Which of the films with (110) faces that contain sulfur has the wanted electron affinity

Search over 14 films with (110) faces that contain sulfur. Target electron affinity: 3.20 eV within 0.10 eV. Each candidate is a separate HSE06@PBE calculation in GPAW. Before these calculations, the geometries were relaxed with r2SCAN.

Earlier calculations give the band gap for every candidate. These values are listed here.

```
candidate      crystal structure    film  band gap (eV)
Zn2CdS3(110)              Cmc2_1  17.5 Å          3.053
Cd3SeS2(110)              Cmc2_1   6.3 Å          2.796
Li2S(110)           antifluorite   8.1 Å          4.515
CdS(110)             zinc blende   8.2 Å          2.538
Sr2SeS(110)               P4/mmm   6.2 Å          3.684
Zn3SO2(110)               Cmc2_1  10.2 Å          3.166
CdHgS2(110)               Pmn2_1  14.6 Å          1.695
AgGaS2(110)                I-42d   8.2 Å          2.873
SnS2(110)                  I-42d  11.7 Å          2.643
SrS(110)               rock salt  16.9 Å          3.167
ZrSeS(110)                  Imma   5.3 Å          2.179
ZnS(110)             zinc blende   7.6 Å          3.630
Ba2MgSO6(110)              Fm-3m   8.2 Å          2.888
InAgS2(110)                I-42d   4.2 Å          3.085
```

Among films with (110) faces that contain sulfur, a larger band gap mostly goes with a smaller electron affinity. This is known from earlier results. The search uses it to pick candidates.

The search starts with Li2S(110), which gives 1.57 eV. Too low. So the next pick has a smaller band gap. ZnS(110), with 3.630 eV, gives 3.26 eV. This crystal fits. The search is complete after two runs.